We want the pressure that brings the lattice parameter a of HgSe (rock salt) to 5.61 Å, give or take 0.01 Å. Calculations with r2SCAN, run in GPAW 26.7.0, are used to find it. Only 0, 1.5, 3, 4.5 and 6 GPa are on offer as run settings.

First run at 0 GPa: 5.75 Å.

Because pressure usually shortens the lattice parameters, and the current value is too high, 3 GPa is the setting to try next. It gives 5.67 Å.

Going the right way, though not yet far enough. At 4.5 GPa the result is 5.64 Å.

Drawing a straight line through the last two points puts the target near 6.0 GPa. We run the nearest available setting, 6 GPa, and get 5.61 Å.

That is within the tolerance of the target, so the search stops here after four runs.